Matching a prescribed ionisation energy within a set of films that contain gallium

Using VASP 6.6.1 with PBEsol, ionisation energy is calculated candidate by candidate to find which of 15 films that contain gallium reaches 4.822 eV within 0.040 eV. Earlier calculations give the band gap of each candidate, as listed below.

\begin{tabular}{lrrr}
\hline
candidate & crystal structure & film & band gap (eV) \\
\hline
Al2GaSb3(010) & Imm2 & 13.0 Å & 0.524 \\
GaBN2(11-20) & P3m1 & 7.2 Å & 2.084 \\
Al2Ga2InSb5(11-20) & R3m & 8.8 Å & 0.621 \\
GaIn4Sb5(11-20) & R3m & 9.1 Å & 0.669 \\
AlGa2P3(100) & Imm2 & 7.7 Å & 1.179 \\
MgAlGaO4(11-20) & R3m & 4.7 Å & 2.799 \\
Al2GaBSb2As2(010) & Cm & 10.0 Å & 0.628 \\
Ga3In2As5(010) & Cm & 6.2 Å & 0.230 \\
Ga2In2BiP3(010) & Cm & 10.2 Å & 0.626 \\
GaIn4SbAs4(11-20) & R3m & 8.6 Å & 0.834 \\
Al2Ga2P3Cl3(100) & C2 & 10.2 Å & 1.303 \\
Ga2AsCl(100) & Pmn2\_1 & 4.0 Å & 1.157 \\
Al3Ga2As2P3(010) & Cm & 3.9 Å & 1.887 \\
GaInAsP(010) & Pm & 14.2 Å & 0.946 \\
GaIn2P3(11-20) & P3m1 & 4.1 Å & 1.755 \\
\hline
\end{tabular}

For films that contain gallium, earlier results show that a larger band gap mostly goes with a higher ionisation energy. This trend guides the choice of the next candidate.

1. The calculation for Ga2In2BiP3(010) comes first and returns 4.692 eV.
2. A larger band gap is needed, and GaIn4SbAs4(11-20) (0.834 eV) is calculated next, returning 4.841 eV.

Since this agrees with the target of 4.822 eV, the search ends with this crystal.